## Tuning the band gap of Li2TaNbO6 (R3) by strain along [1-100] under uniaxial stress

To find the strain along [1-100] under uniaxial stress at which Li2TaNbO6 (R3) has a band gap of 3.249 eV within 0.009 eV, runs at several settings are calculated with PBE in SIESTA. The crystal structures had been relaxed with PBEsol before these calculations. Calculations are available only at 0, +1.5, +3 and +4.5 %.

At +1.5 %, the first calculation gives 3.368 eV.

As the value exceeds the target and the direction is not yet known, the next run is at +4.5 %. It gives 3.251 eV. Since the value is now within the tolerance, no further runs are needed. The search took two runs in all.